## A crystal with a given Debye temperature among crystals of two elements

Among 10 crystals of two elements, one with a Debye temperature of 413 K (tolerance 30 K) is sought. Each candidate is calculated in turn with optB88-vdW in VASP.

From earlier calculations, the candidates have the following mean nearest-neighbour distances.

| candidate | mean nearest-neighbour distance (Å) |
|---|---|
| GeTe (R3m) | 2.8563 |
| Li2S (antifluorite) | 2.4706 |
| Li2Te (antifluorite) | 2.8207 |
| YSn3 (Cu3Au type) | 3.3398 |
| IrW (Pmma) | 2.7420 |
| ScBi (rock salt) | 3.0068 |
| AgAu3 (Cu3Au type) | 2.9325 |
| GeO2 (rutile) | 1.9135 |
| BN (wurtzite) | 1.5666 |
| TiN (rock salt) | 2.1226 |

For crystals of two elements, earlier results link a larger mean nearest-neighbour distance mostly to a lower Debye temperature. The next candidate is picked accordingly. For ScBi, tried first, the Debye temperature comes out at 228 K. Too low. Next is Li2Te, whose mean nearest-neighbour distance is smaller (2.8207 Å). Result: 273 K. The last two results, joined by a straight line, point to a mean nearest-neighbour distance near 2.2417 Å. TiN, at 2.1226 Å, comes nearest and gives 924 K. Linear estimate from the last two results: mean nearest-neighbour distance about 2.6706 Å. Closest remaining: IrW at 2.7420 Å, result 399 K. This matches 413 K within the tolerance, so this crystal is the one looked for.